Target: a surface energy of 2.41 J/m² for FeNi (P4/nmm), within 0.01 J/m². The setting to vary is the thickness of a film with (100) faces. All runs use MACE-MPA-0 in MACE. The search is limited to 3.7, 5, 6.2 and 7.5 Å. Runs cannot be made at any other setting.

The opening run uses 7.5 Å. It yields 2.60 J/m².

No setting lies past the one used first. That first value was too high. The search can therefore move in one direction only. It moves to 5 Å, which gives 2.45 J/m².

The last step closed part of the gap. Going further, to 3.7 Å, gives 2.41 J/m².

The result meets the target of 2.41 J/m² within the tolerance. The search stops after three runs.